We seek, among 11 crystals that contain chlorine, a crystal whose volume per atom equals 16.52 Å³ to within 1.00 Å³, calculating the volume per atom of each candidate in turn with VASP using r2SCAN. Each candidate's mean atomic mass, known from the outset, is collected in the table that follows.

| candidate | structure | mean atomic mass (u) |
|---|---|---|
| RbPbCl3 | cubic perovskite | 80 |
| Cs2GaTlCl6 | P4/mmm | 75 |
| CsTlICl | P4mm | 125 |
| RbHgCl3 | cubic perovskite | 78 |
| NaSr2SiCl | P4mm | 52 |
| NaCuCl2 | R-3m | 39 |
| In4Br3Cl | Cm | 92 |
| Y3CCl5 | P-62m | 51 |
| LiAgCl2 | R-3m | 46 |
| YH2Cl | P6/mmm | 32 |
| SnPbBi2Cl2O4 | Amm2 | 88 |

Earlier results for crystals that contain chlorine show that those with a higher mean atomic mass mostly have a larger volume per atom, and this trend guided the choice of candidates.

Calculated first, RbPbCl3 has a volume per atom of 36.03 Å³.

Too high a result leads next to YH2Cl, whose mean atomic mass of 32 u is lower, and the calculation gives 16.75 Å³.

The crystal thus satisfies the requirement, and the search concluded after two runs.